At which biaxial strain in the (001) plane does the density of CoB (Pnma) come to 7.85 g/cm³, within 0.02 g/cm³? Runs with PET-MAD-S 1.6 in UPET were made to find out. Only the settings -1.6, -0.8, 0, +0.8 and +1.6 % were available for the runs.

The first run, at 0 %, gave 7.69 g/cm³. The value so far was too low. Since stretching a crystal usually lowers its density, the next run used -0.8 %, which gave 7.77 g/cm³.

A linear estimate from the last two runs put the target at about -1.60 %. The run was made at -1.6 %, the nearest available, and gave 7.85 g/cm³. This was close enough to 7.85 g/cm³, and the search was closed after three runs.